Suppose we need Si3Ge2C3 (Cmm2) with a strain normal to the plane of -1.09 %, within 0.10 %. Which biaxial strain in the (001) plane achieves this? Calculations with PBE in GPAW 26.7.0 will tell. Calculations are available only at the following settings: -1.5, -0.75, +0.75 and +1.5 %.

We begin at -1.5 % and obtain 1.10 %. Recall that a crystal that is stretched in a plane usually gets thinner across it. The value so far being too high, the next run takes +0.75 %, and the result is -0.57 %. Next, a straight line through the two latest points suggests about +1.45 %. The nearest available choice, +1.5 %, yields -1.12 %. This is within the tolerance, so the search ends.